**Searching crystals that contain calcium for a target formation energy**

The task is to find, among 11 crystals that contain calcium, the one with a formation energy of -1.032 eV/atom within 0.100 eV/atom. Calculations with PBE in VASP treat the candidates one by one.

For each candidate, the volume per atom is already known from earlier calculations:

| candidate | volume per atom (Å³) |
|---|---|
| Ca2PbBr6 (P-3m1) | 31.9 |
| CaGa9Fe (P6_3/mmc) | 18.2 |
| Ca6NiAu7 (R-3) | 23.0 |
| CaNi2Ag (I4_1/amd) | 18.1 |
| Ca2NiWO6 (I4/m) | 11.8 |
| CaMnS3 (P6_3mc) | 20.5 |
| Sr3Ca5 (I4/mmm) | 46.7 |
| CaSn (Cmcm) | 30.8 |
| Ca3ZrSn2O9 (Cmmm) | 13.7 |
| CaWO4 (I4_1/amd) | 15.6 |
| CaCuO2 (P4/mmm) | 12.1 |

For crystals that contain calcium, earlier results link a larger volume per atom to a higher formation energy in most cases. The choice of the next candidate follows this trend.

The search starts with CaCuO2, whose formation energy comes out at -1.787 eV/atom. The result falls short of the target. The search moves to a larger volume per atom and takes CaMnS3 (20.5 Å³), which gives -0.977 eV/atom. This crystal meets the target of -1.032 eV/atom, so no further candidate follows.